At which biaxial strain in the (0001) plane does the minimum direct gap of RbBe2BO3F2 (R32) reach 5.809 eV, within 0.010 eV? This is answered by calculations with PBEsol in Quantum ESPRESSO 7.5. The admissible settings are -3.6, -2.4, -1.2 and 0 %, and no values between them are computed.

Starting at -2.4 %, the calculation gives 5.942 eV. The result exceeds the target, but from one run alone the direction of change is unknown. A second run at -1.2 % gives 6.038 eV. From a linear estimate based on the last two runs, the target should be reached at roughly -4.1 %. The nearest available setting is -3.6 %, so the next run is made there. It gives 5.806 eV. The result lies within the tolerance of the target value, and the search stops after three runs.